**Crystals that contain arsenic: matching a target minimum direct gap**

The task is to find which of 15 crystals that contain arsenic has a minimum direct gap of 1.28 eV, within 0.10 eV. The minimum direct gap is calculated for one candidate at a time, with r2SCAN in VASP 6.6.1. The structures used here come from an earlier relaxation with PBE.

The mean atomic mass needs no calculation here. The known values are listed below.

<table>
<tr><th>candidate</th><th>structure</th><th>mean atomic mass (u)</th></tr>
<tr><td>Al5InAs3P3</td><td>Cm</td><td>47.28</td></tr>
<tr><td>Ga6AsP5</td><td>Cm</td><td>54.01</td></tr>
<tr><td>LaTiAsO6</td><td>P312</td><td>39.74</td></tr>
<tr><td>Al4As3P</td><td>R3m</td><td>45.46</td></tr>
<tr><td>AlIn2Sb2As</td><td>Imm2</td><td>95.84</td></tr>
<tr><td>Ga5As3P2</td><td>R3m</td><td>63.53</td></tr>
<tr><td>Ca2Li2SbAs</td><td>P4mm</td><td>48.45</td></tr>
<tr><td>NbAsO5</td><td>Cc</td><td>35.40</td></tr>
<tr><td>Al3Ga3As5N</td><td>Pmm2</td><td>56.56</td></tr>
<tr><td>Al5As4P</td><td>R3m</td><td>46.56</td></tr>
<tr><td>GaIn2As2P</td><td>Imm2</td><td>80.03</td></tr>
<tr><td>Al3AsP2</td><td>P3m1</td><td>36.30</td></tr>
<tr><td>Ga8AsP7</td><td>F-43m</td><td>53.10</td></tr>
<tr><td>Ga4SbAs2P</td><td>Pmm2</td><td>72.68</td></tr>
<tr><td>In5As2P3</td><td>R3m</td><td>81.69</td></tr>
</table>

Earlier results cover crystals that contain arsenic. In them, a smaller minimum direct gap usually accompanies a higher mean atomic mass. That trend guides which candidate comes next. A first calculation for LaTiAsO6 gives 3.09 eV. The result is above the target. So a crystal with a higher mean atomic mass comes next: GaIn2As2P, at 80.03 u. It yields 0.25 eV. The last two results define a straight line. It reaches the target at a mean atomic mass of roughly 65.42 u. Ga5As3P2, at 63.53 u, is the nearest remaining crystal. It yields 1.05 eV. The last two results suggest, on a straight line, a mean atomic mass of about 58.79 u. The nearest candidate still open is Al3Ga3As5N (56.56 u). Its result is 0.92 eV. For Al3Ga3As5N, the value went the wrong way. The rule of thumb failed here. The mean atomic mass alone does not decide. The search continues. As the result is too low, Ca2Li2SbAs was taken next because of its lower mean atomic mass, 48.45 u, and it gives 1.25 eV. That is the crystal looked for. No further candidates are needed.